For NiPdSi2 (P2_1/m), the task is to tune the biaxial strain in the (001) plane until the mean nearest-neighbour distance is 2.3546 Å to within 0.0006 Å. The calculations were done with PBE in the unnamed code. Only -1, 0, +1 and +2 % are available as settings for the runs, so intermediate values can't be checked directly.

The first run, at 0 %, gives 2.3505 Å. As the value is too low and stretching a crystal usually moves its atoms apart, the search shifts to +2 %. That run gave 2.3564 Å. The linear estimate from the last two runs is about +1.4 %. I used the nearest available setting, +1 %, and got 2.3535 Å. That's where the search stops, with no setting inside the tolerance. The target, 2.3546 Å, lies between what +1 % and +2 % give, and those two are neighbours. +1 % is the closer of the pair at 2.3535 Å, and linear interpolation puts the crossing near +1.4 %.